Calculations with PBEsol in VASP 6.6.1 were used to find the share of S replaced by O that brought the longitudinal speed of sound of BaS (rock salt) to 4.38 km/s, within 0.01 km/s. Runs were possible only at 0, 25, 50, 75 and 100 %.

The first run, at 75 %, gave 4.45 km/s. Too high. With only one point the direction was not known, so a second run followed at 25 %, giving 4.33 km/s. Fitting a straight line to the last two runs gave about 46 %. The closest setting on hand, 50 %, was run next and gave 4.38 km/s. The result lay within the tolerance, so the search stopped there.